Among 13 crystals of three elements, the goal is a density of 1.232 g/cm³, within 0.200 g/cm³. Candidates are calculated individually with r2SCAN+D3(BJ) using the unnamed plane-wave code. The mean atomic mass is already known for every candidate, as listed below.

```
candidate	mean atomic mass (u)
Mg2SiO4 (P-3m1)	20.1
AlInP2 (F-43m)	50.9
In2AsP (R3m)	83.9
MoTeSe (R3m)	100.8
SnTeS (P4_2mc)	92.8
H16C11O2 (P-1)	6.2
Bi2Se2S (R-3m)	121.6
Ga2InN3 (Cmc2_1)	49.4
Sr2SnO4 (Cmce)	51.1
PdTeSe (P3m1)	104.3
InAuO2 (P4/mmm)	85.9
Ti3VSi4 (Pmmm)	38.4
GeSnS4 (I4_1/a)	53.3
```

Earlier results show that, for crystals of three elements, those with a higher mean atomic mass mostly have a higher density. The choice of candidates follows this.

For the first calculation I took AlInP2. The result is 3.720 g/cm³.

That is too high, so the next candidate should have a lower mean atomic mass: H16C11O2, with 6.2 u. It gives 1.295 g/cm³.

That is within tolerance, so this crystal is the answer to the search.